Our aim is to tune the strain along [010] under uniaxial stress until the volume per atom of Li2MnO3 (C2/m) equals 7.854 Å³ within 0.007 Å³, with every step computed using LDA in VASP 6.6.1. For this question we are restricted to runs at -1.6, -0.8, 0, +0.8 and +1.6 %.

At 0 %, the initial run gives a value of 7.783 Å³. The result up to this point is too low. It is known that stretching a crystal usually gives it more volume, so the setting has to be shifted accordingly, and with +1.6 % the calculation gives 7.858 Å³. That is within the tolerance around the target of 7.854 Å³, which brings the search to an end.